Finding a crystal with a chosen density among crystals of space group R3m

Which of 14 crystals of space group R3m has a density of 5.781 g/cm³, within 0.100 g/cm³? I calculate the density candidate by candidate with PET-OMat-S+D3(BJ) in UPET 0.3.1. For every candidate I already have the mean atomic mass:

```
candidate    mean atomic mass (u)
Tl8Te2SeC4S                 128.1
Ga2O3                        37.5
In4CdAs4S                    90.3
BiSbTe2Se                   133.0
Sc2AlIn2N5                   41.7
MoS2                         53.4
Hg2TeSe                     151.9
GaInSeS                      73.9
SrTiO3                       36.7
CdPbTe2                     143.7
K3Li3AsP                     30.5
AlIn3Sb3As                  101.5
As2Te2Se                     96.8
ZnSnN2                       53.0
```

I guide the choice by a trend seen in earlier results for crystals of space group R3m: those with a higher mean atomic mass mostly have a higher density.

I begin with ZnSnN2 and obtain a density of 6.435 g/cm³. Since the result exceeds the target, I choose SrTiO3, with a lower mean atomic mass of 36.7 u. It yields 5.060 g/cm³. Drawing a straight line through the last two results gives a mean atomic mass of about 45.2 u for the target. Of those left, Sc2AlIn2N5 is closest, at 41.7 u. The result is 6.165 g/cm³. With the result above the target, I go to a lower mean atomic mass and calculate Ga2O3 (37.5 u). It gives 5.932 g/cm³. Search closed without a match. From the results so far and the rule that guided the search, the wanted crystal should have a mean atomic mass between 36.7 u and 37.5 u, but none of the untried candidates falls in that range. The closest result was that of Ga2O3, at 5.932 g/cm³.